**Finding the biaxial strain in the (0001) plane that gives GaIn3Se2S2 (P3m1) the wanted minimum direct gap**

The question is at which biaxial strain in the (0001) plane the minimum direct gap of GaIn3Se2S2 (P3m1) reaches 0.56 eV, within 0.04 eV. I answered it with r2SCAN calculations in VASP. The crystal structures were relaxed beforehand with a different method, PBE+D3(BJ). The calculations can only be done at -1.5, 0, +1.5 and +3 %. Any answer has to come from that set.

The first setting tried is +3 %, which gives 0.49 eV. Since the first run used an extreme setting and its value was too low, the search can only move one way from there. The next run, with 0 %, gave 0.92 eV. The target lies between the results at 0 % and +3 %, so the next run is at +1.5 %, in between. It gives 0.67 eV. That's where the search stops, with no setting inside the tolerance. The target, 0.56 eV, lies between what +1.5 % and +3 % give, and those two are neighbours. +3 % is the closer of the pair at 0.49 eV, and linear interpolation puts the crossing near +2.4 %.

For reference, this table lists every run from above in the order they were done.

```
strain (%)  minimum direct gap (eV)
3                              0.49
0                              0.92
1.5                            0.67
```